Locating a crystal with a set shear modulus among crystals of space group C2/m

Sought: one of 9 crystals of space group C2/m with a shear modulus of 104 GPa, within 5 GPa. Candidates are calculated one at a time with PET-OMAD-S in UPET 0.3.1.

The formation energy of each candidate, known from earlier calculations, is listed below.

```
candidate   formation energy (eV/atom)
Sc5Al2N7                         -1.82
Zr4TeSeN4                        -1.66
GaInS3                           -0.63
Hf4CN3                           -1.76
Ta2Nb4N3                         -1.08
Sc5GaN6                          -1.76
AgAuPt2                           0.00
Pb6Te5Se                         -0.39
Zr2Ti2SiGe                       -0.74
```

Among crystals of space group C2/m, those with a higher formation energy have mostly had a lower shear modulus in earlier results, and the search uses this.

The search starts with Hf4CN3, which gives 165 GPa.

Too high. Next is a crystal with a higher formation energy: Ta2Nb4N3, at -1.08 eV/atom. It gives 110 GPa.

This is too high, so the next candidate has a higher formation energy: Zr2Ti2SiGe, with -0.74 eV/atom. It gives 65 GPa.

The search ended without a match. From the results and the search rule, the wanted crystal should have a formation energy between -1.08 eV/atom and -0.74 eV/atom, but no untried candidate falls in that range. The closest result was that of Ta2Nb4N3, at 110 GPa.